**Biaxial strain in the (0001) plane needed for a given volume per atom in TiCdN2 (R-3m)**

Goal: find the biaxial strain in the (0001) plane at which the volume per atom of TiCdN2 (R-3m) reaches 11.37 Å³, within 0.02 Å³. Calculations with PBEsol in Quantum ESPRESSO. Runs are possible only at -0.8, 0, +0.8 and +1.6 %.

Run 1: 0 %, result 11.15 Å³.

Current result: too low. Because stretching a crystal usually gives it more volume, +0.8 % is the setting to try next. The run gives 11.27 Å³.

A straight line through the last two runs reaches the target near +1.47 %. Nearest available setting +1.6 % gives 11.38 Å³.

This result is close enough to 11.37 Å³, and the search ends.

Below is each run from this entry, listed in the order it was made.

| strain (%) | volume per atom (Å³) |
|---|---|
| 0 | 11.15 |
| 0.8 | 11.27 |
| 1.6 | 11.38 |